Among 13 crystals of four elements, a crystal with an effective hole mass of 0.462 mₑ, to within 0.050 mₑ, was sought. Candidates were calculated one after another with HSE06, using VASP 6.6.1. The following table records the band gap of the candidates, taken from calculations made earlier.

```
candidate              band gap (eV)
MgBeHg2Te4 (P3m1)               0.99
Li2CdSnS4 (I-42m)               3.05
La2TaNbS8 (C2)                  1.30
MgSiSbAs (I2_12_12_1)           1.28
Cd2SnPbP4 (I-4)                 0.64
Mg2AlCuSe4 (I-42m)              2.75
AlGaTl2Se4 (I-42m)              1.10
Li2Ga2TeO3 (C2)                 2.95
Al3Ga2InSb6 (P3m1)              0.62
GaCd2AgS4 (I-42m)               2.12
NaAl2AgSe4 (I-4)                2.83
AlHgNO (Pmma)                   3.24
ScTaPb2O6 (Fm-3m)               3.67
```

In earlier results for crystals of four elements, crystals whose band gap was larger mostly also had a larger effective hole mass. Candidates were chosen with this in mind. The first candidate was Li2CdSnS4, whose effective hole mass came out as 0.607 mₑ. The value lay above the target, so the search moved to a smaller band gap. For Mg2AlCuSe4, with 2.75 eV, the calculation gave 0.797 mₑ. For Mg2AlCuSe4, the result moved in the wrong direction, so the band gap alone did not determine the outcome. To lower the result, a candidate with a smaller band gap was selected, namely GaCd2AgS4 (2.12 eV). It gave 0.588 mₑ. Being too high, the result led to the choice of La2TaNbS8, a crystal with a smaller band gap of 1.30 eV, which yielded 0.463 mₑ. With this result the search was complete, as the crystal met the target.